Finding the biaxial strain in the (001) plane for a target minimum direct gap in CaLa2S4 (I-42d)

At which biaxial strain in the (001) plane does the minimum direct gap of CaLa2S4 (I-42d) reach 3.008 eV, within 0.020 eV? We answer this with HSE06@PBE calculations in GPAW. Structures come from an earlier relaxation with PBEsol. Settings available for runs: -2, -1, 0, +1 and +2 %. Intermediate values are not covered.

A first run at −1 % yields 3.123 eV.

The result lies above the target. To find the direction, a second run at −2 % follows, giving 3.019 eV.

That is close enough to the target of 3.008 eV, and no further runs are needed.